# Locating the share of Ge replaced by Si at which ZnGeAs2 (Ama2) reaches a target lattice parameter c

For ZnGeAs2 (Ama2), we vary the share of Ge replaced by Si until the lattice parameter c matches 11.22 Å within 0.01 Å. All runs use r2SCAN in VASP. The available settings are limited to 0, 25, 50, 75 and 100 %.

A first run at 75 % gives a value of 11.09 Å.
This is too low, and a single run does not show which way to go, so we add a run at 25 %. It gives 11.22 Å.
This value is within the tolerance, which ends the search.